Adjusting biaxial strain in the (001) plane to reach a target mean nearest-neighbour distance in TaNbAl2N4O2 (P1)

A series of SevenNet-l3i5+D3(BJ) calculations in SevenNet was undertaken to establish the biaxial strain in the (001) plane at which the mean nearest-neighbour distance of TaNbAl2N4O2 (P1) lies within 0.001 Å of 1.838 Å. Calculations can be carried out only at the following settings: -2, -1, 0, +1 and +2 %.

The initial run was made at 0 % and produced 1.829 Å. It is established that stretching a crystal usually moves its atoms apart. Given that the value so far is too low, the next setting to examine is +1 %, and its result is 1.833 Å. On a straight-line estimate through the last two results, the target lies at about +2.3 %. The next run was therefore made at +2 %, the nearest possible setting, and gave 1.838 Å. The result is within the tolerance, so no further runs are required.